To locate the biaxial strain in the (0001) plane giving a density of 5.854 g/cm³ (within 0.010 g/cm³) for ZrTi3N4 (R-3m), a series of MACE-MPA-0 calculations was run in MACE. The grid of settings comprised -1.6, -0.8, 0, +0.8 and +1.6 % only.

Starting at 0 %, we obtained 5.904 g/cm³. The value obtained so far was too high. Since stretching a crystal usually lowers its density, the next run used +1.6 %, which gave 5.793 g/cm³.

From the last two points, a linear estimate put the target at roughly +0.72 %. The closest setting, +0.8 %, was used next and gave 5.848 g/cm³. The result met the target of 5.854 g/cm³ within the tolerance, so no further runs were made.

The table below lists the complete set of runs, ordered as they were carried out.

| strain (%) | density (g/cm³) |
|---|---|
| 0 | 5.904 |
| 1.6 | 5.793 |
| 0.8 | 5.848 |